**Selection among crystals of space group C2/m by Young's modulus**

This section searches 9 crystals of space group C2/m for a Young's modulus of 129 GPa within 6 GPa, calculating one candidate after another with SevenNet-0+D3(BJ) in SevenNet. Earlier calculations give the following values of mean nearest-neighbour distance for the candidates.

\begin{tabular}{lr}
\hline
candidate & mean nearest-neighbour distance (Å) \\
\hline
Si6GeSnO16 & 1.7966 \\
ScAl2Cu3O6 & 1.8852 \\
ScAlO3 & 1.8330 \\
Sr2SnPbO6 & 2.1744 \\
LuAl2GaO6 & 1.8496 \\
LiLa4GaO8 & 2.1317 \\
Ca2HfSnO6 & 2.1166 \\
Nb4Cu2O11 & 1.8990 \\
Sn2Se3S & 2.6836 \\
\hline
\end{tabular}

Rule from earlier results, limited to crystals of space group C2/m: a larger mean nearest-neighbour distance mostly goes with a lower Young's modulus. This rule guides the choice.

Calculation begins with Ca2HfSnO6, which gives 196 GPa. Since the value lies above the target, Sr2SnPbO6 is chosen for its larger mean nearest-neighbour distance of 2.1744 Å. It yields 131 GPa. This crystal is the one sought, and the search ends after two runs.